Which of the crystals that contain yttrium has the wanted volume per atom

We seek, among 10 crystals that contain yttrium, a crystal with a volume per atom of 19.9 Å³. A deviation of 0.3 Å³ is accepted. Each candidate is calculated separately with LDA, using GPAW 26.7.0. The table gives the mean atomic mass of each candidate. These values are known in advance.

| candidate | structure | mean atomic mass (u) |
|---|---|---|
| YAg2Sn | Heusler | 106 |
| YS | rock salt | 60 |
| YAlNi | P-62m | 58 |
| YGaRh3 | cubic perovskite | 93 |
| YGaO3 | I4/mcm | 41 |
| LaYTa2O8 | C2 | 60 |
| YGaN2 | P-4m2 | 47 |
| LaY | WC type | 114 |
| LaYRu6B4 | P6/mmm | 73 |
| Y2BrNF2 | P-6m2 | 52 |

Among crystals that contain yttrium, a higher mean atomic mass mostly goes with a larger volume per atom. We use this to guide the search. The search starts with Y2BrNF2, which gives 16.6 Å³. The value is too low. A higher mean atomic mass is called for, so YS comes next (60 u). The result is 19.8 Å³. The result matches the target of 19.9 Å³. This crystal is the one sought.